At which biaxial strain in the (0001) plane does the volume per atom of Si3Ge (R3m) come to 22.3 Å³, within 0.1 Å³? We answer this with PBE calculations in GPAW. Runs are available at 0, +1.5, +3 and +4.5 % and at no other setting.

The search begins at 0 %, which gives 21.3 Å³.

The value so far is too low. Since stretching a crystal usually gives it more volume, the search moves to +1.5 %, which gives 21.8 Å³.

The linear estimate from the last two runs points to about +3.0 %, so we run at +3 %, the closest available setting. It yields 22.3 Å³.

With this the search reaches 22.3 Å³ within the tolerance and stops.

The following table records all runs of this study in the sequence in which we perform them.

```json
[
  {"strain (%)": 0, "volume per atom (Å³)": 21.3},
  {"strain (%)": 1.5, "volume per atom (Å³)": 21.8},
  {"strain (%)": 3, "volume per atom (Å³)": 22.3}
]
```